At which share of Ta replaced by In does Ta (bcc) reach a lattice parameter a of 3.3401 Å, to within 0.0200 Å? This is settled by PBEsol calculations run in GPAW. We can run at 0, 37.5, 62.5 and 100 %, with nothing in between.

A first run is made at 100 % and gives 3.7097 Å.

With the starting run at the edge of the range and its value too high, all remaining candidates lie on one side. Result for 37.5 %: 3.3308 Å.

That is within tolerance, so the search stops here.